The question here is which of 15 iron-doped crystals has a change in volume per atom of -0.829 %, within 0.060 %. We calculate the change in volume per atom for one candidate at a time, using EAM in LAMMPS 22 Jul 2025.

We start from results that are already available. Earlier calculations give the following values of distance to the site's neighbours for the candidates.

```
candidate  crystal structure                      defect  mean distance to neighbours (Å)
Ti                       hcp  Fe-doped, cell of 36 atoms                           2.8756
Au                       fcc  Fe-doped, cell of 27 atoms                           2.8345
Ni3Pt2                  C2/m  Fe-doped, cell of 30 atoms                           2.5754
Zr2Ni                 I4/mcm  Fe-doped, cell of 24 atoms                           2.7102
ZrCo2            cubic Laves  Fe-doped, cell of 24 atoms                           2.4441
NiCu                 WC type  Fe-doped, cell of 36 atoms                           2.5372
Al                       fcc  Fe-doped, cell of 36 atoms                           2.8121
Cu                       fcc  Fe-doped, cell of 27 atoms                           2.5485
MgAuPd6               P4/mmm  Fe-doped, cell of 32 atoms                           2.7345
AuPt3             Cu3Au type  Fe-doped, cell of 32 atoms                           2.7344
AgPt3             Cu3Au type  Fe-doped, cell of 32 atoms                           2.7138
W2Mo                  I4/mmm  Fe-doped, cell of 27 atoms                           2.7076
CoCu               NiAs type  Fe-doped, cell of 36 atoms                           2.5157
Co13Pt3                P-6m2  Fe-doped, cell of 48 atoms                           2.5178
AlPt3             Cu3Au type  Fe-doped, cell of 32 atoms                           2.7206
```

In iron-doped crystals, as earlier results show, the change in volume per atom mostly decreases as the distance to the site's neighbours becomes larger. This served as our guide in the search. First we calculate Fe-doped AgPt3 and obtain -0.937 %. The result is below the target. We therefore pick Fe-doped W2Mo, whose distance to the site's neighbours is smaller at 2.7076 Å, and obtain -0.808 %. Since this crystal meets the target, we stop here.